Let's find, for Ga3B2SbAs4 (R3m), the biaxial strain in the (0001) plane at which the mean nearest-neighbour distance is 2.284 Å, allowing 0.001 Å either way. The calculations are done with PBE in VASP. Here the choice is fixed in advance: a run is possible at -1, 0, +1 and +2 % and at no other setting.

First we try 0 %, which gives 2.290 Å. We are too high at this point. The physics helps here: stretching a crystal usually moves its atoms apart. So we move to −1 %, and that gives 2.283 Å. Close enough to 2.284 Å, and the search ends after two runs. Between the runs, an interpolation puts exactly 2.284 Å at about −0.86 %.